This search looks for the share of Ba replaced by Ca that gives BaPb2 (Pnma) a volume per atom of 38.923 Å³, allowing 0.400 Å³. All runs are done in the unnamed code with HISS. The available settings are restricted to 0, 12.5, 50, 87.5 and 100 %.

The search starts at 50 %, which gives 33.900 Å³. Below target. To find the direction, the next run is made at 12.5 %, which gives 37.787 Å³. A straight line through the last two runs reaches the target at about 2 %. The nearest available setting is 0 %, which gives 38.718 Å³. The result matches 38.923 Å³ within the tolerance. The search ends here.

For reference, the runs described above are listed below in order of execution.

| share replaced (%) | volume per atom (Å³) |
|---|---|
| 50 | 33.900 |
| 12.5 | 37.787 |
| 0 | 38.718 |